This section seeks, among 9 crystals that contain lanthanum, one whose band gap is 3.19 eV within 0.10 eV. Each candidate is calculated in turn with revPBE in FLEUR MaX-R8.1. All calculations start from structures relaxed earlier with PBE. Each candidate's mean atomic mass is known in advance, as the following table shows.

```
candidate                   mean atomic mass (u)
LaAs (rock salt)                             107
LaPtBi (half-Heusler)                        181
La2YScO6 (P3m1)                               51
NaLaZr2O6 (P4/mmm)                            44
KLaHf2O6 (Amm2)                               63
LaFeSe3 (cubic perovskite)                    86
LaN (rock salt)                               76
KLaSn2O6 (P4/mmm)                             51
LaNbO4 (P-4m2)                                49
```

Among crystals that contain lanthanum, a higher mean atomic mass has mostly gone with a smaller band gap in earlier results, and the choice of candidates follows this. With KLaSn2O6 as the first candidate, the result is 1.29 eV. Too low a result points to a lower mean atomic mass, and NaLaZr2O6, at 44 u, is calculated next, yielding 3.20 eV. Since the result is close enough to the target of 3.19 eV, this is the crystal sought, found after two runs.